Our target is a transverse strain of 0.61 % for Sc2Al2InN5 (Immm), within 0.06 %. We vary the strain along [100] under uniaxial stress and calculate each setting with r2SCAN in VASP. Runs are available at -3, -1.5, +1.5 and +3 % and at no other setting, so the answer must be one of these.

Our first setting is +1.5 %. It gives −0.30 %. The last value is too low, and a crystal that is stretched in one direction usually shrinks across it. So we step to −1.5 %, where the calculation returns 0.31 %.

The last two runs, joined by a straight line, put the target at about −3.0 %. We take −3 % as the nearest setting and find 0.64 %. This result meets the target within the tolerance, and the search ends.